Screening crystals of space group F-43m that contain oxygen for a desired shear modulus

This search covers 13 crystals of space group F-43m that contain oxygen. The target is a shear modulus of 12 GPa, within 3 GPa, calculated with MACE-MPA-0 in MACE 0.3.16 for one candidate at a time. Values of formation energy from prior calculations are available for all candidates:

```
candidate   formation energy (eV/atom)
SiPb6O8                          −1.62
CaZnRh4O8                        −1.28
MgZnIn4O8                        −1.85
CaMgRh4O8                        −1.44
HfZn4SnO8                        −1.93
LaNbAlPbO6                       −2.69
SiGeO4                           −2.33
InCuIr4O8                        −0.70
ZnIn4CdO8                        −1.63
Mg4SiPbO8                        −2.44
KSrTaNbO6                        −2.88
Sc4ZnCdO8                        −3.01
KSrNbPO6                         −2.34
```

The choice is guided by earlier results for crystals of space group F-43m that contain oxygen: in these, a higher formation energy mostly accompanies a lower shear modulus.

The first candidate is KSrNbPO6, whose shear modulus comes out as 91 GPa.

The value lies above the target. The next candidate has a higher formation energy: InCuIr4O8, at −0.70 eV/atom, which gives 12 GPa.

This matches the target of 12 GPa within the tolerance, so the search is complete.